Calculations with PBE in VASP 6.6.1 serve to locate the strain along [0001] under uniaxial stress at which GaIn5N6 (P3m1) reaches a uniaxial stress of −1.82 GPa, within 0.20 GPa. Runs are possible at -1, -0.5, +0.5 and +1 % only, so the answer has to be one of these settings.

With the setting at +0.5 %, the first result is 0.94 GPa. It is known that more stretching needs more tensile stress. With the current value too high, this points to −1 %, and the result there is −1.89 GPa. With this value inside the tolerance, the search stops after two runs. Between the runs, an interpolation places the setting for exactly −1.82 GPa near −0.963 %.